Thickness of a hydrogen-capped film with (11-20) faces as a control on the band gap of Si (P6_3/mmc)

To determine the thickness of a hydrogen-capped film with (11-20) faces that gives Si (P6_3/mmc) a band gap of 2.3 eV (within 0.1 eV), I performed calculations with PW91 in SIESTA. I did not relax the structures with the method used for the properties but beforehand, with PBEsol. Calculations are available only at the following settings: 3.8, 5.7, 7.7 and 9.6 Å.

I started the search at 3.8 Å, where the value comes out as 3.1 eV.

I began at one end of the range of settings, and the result there was too high. All remaining candidates lie on the opposite side, so the second run uses 5.7 Å. It gives 2.3 eV.

This lies within the tolerance of the target, so I end the search here, after two runs.